Here we want to know what pressure brings the lattice parameter c of SrCaHf2O6 (P4/mmm) to 4.0795 Å, within a tolerance of 0.0030 Å. Each step is a calculation with PET-MAD-S 1.6 using UPET 0.3.1. Before you choose, check which settings are available. The calculations exist only for 0, 2, 4, 6 and 8 GPa.

As a first run, we take 6 GPa. This gives 4.0518 Å.

So far the value is too low. Since pressure usually shortens the lattice parameters, the next setting should lie on the side this points to, so we try 4 GPa. It gives 4.0657 Å.

Using a straight line through the two latest results, the estimate is about 2.0 GPa. The closest setting we can use is 2 GPa, and it yields 4.0800 Å.

That is within the tolerance of the target, so the search is finished.